**PbTiO3 (P4mm): finding the strain along [001] under uniaxial stress that gives the wanted minimum direct gap**

The task is to find the strain along [001] under uniaxial stress that brings the minimum direct gap of PbTiO3 (P4mm) to 2.116 eV, within 0.009 eV. Calculations with LDA in CP2K answer it. The crystal structures come from an earlier relaxation with PBEsol. At present the workflow accepts just the settings -1, -0.5, 0, +0.5 and +1 %.

The first result is 2.231 eV, at +0.5 %. We are above the target, but one result cannot show the direction. A second run at 0 % gives 2.188 eV.

Drawing a straight line through the last two results, we expect the target at about -0.84 %. The closest setting we can use is -1 %, which gives 2.099 eV. The results at -1 % and 0 % bracket the target. We therefore try -0.5 %, between the two, and get 2.143 eV. No setting meets the tolerance. The neighbouring settings -1 % and -0.5 % bracket 2.116 eV, and -1 % comes closest with 2.099 eV. Interpolating linearly between them puts the target at about -0.81 %.